## Biaxial strain in the (0001) plane and the volume per atom of Zn2CdHgSe4 (P3m1): locating a target value

Find the biaxial strain in the (0001) plane for which the volume per atom of Zn2CdHgSe4 (P3m1) equals 25.6 Å³, within 0.1 Å³. The calculations use PET-OMAD-S and run in UPET 0.3.1. A calculation is possible at 0, +1, +2 and +3 %, but at no other setting.

The first run is at 0 %. It gives 25.3 Å³.

We have a value that is too low. It is known that stretching a crystal usually gives it more volume. This points to +1 % as the next setting. That run gives 25.7 Å³.

The result lies within the tolerance. We are done after two runs.